# CaCl2 (fluorite): steering its minimum optical phonon frequency with the shear strain between [110] and [001]

Which shear strain between [110] and [001] brings the minimum optical phonon frequency of CaCl2 (fluorite) to 155.42 cm⁻¹, give or take 0.60 cm⁻¹? Runs with PBEsol in Quantum ESPRESSO settle it. The available runs cover 0, +1.12, +2.25 and +3.38 % and nothing in between.

We start at 0 % and obtain 159.02 cm⁻¹.
An extreme setting was tried first, and the result was too high. The settings on the far side of it do not exist, so the search turns to +1.12 %. This run gives 155.06 cm⁻¹.
This result falls inside the tolerance, and the search stops here.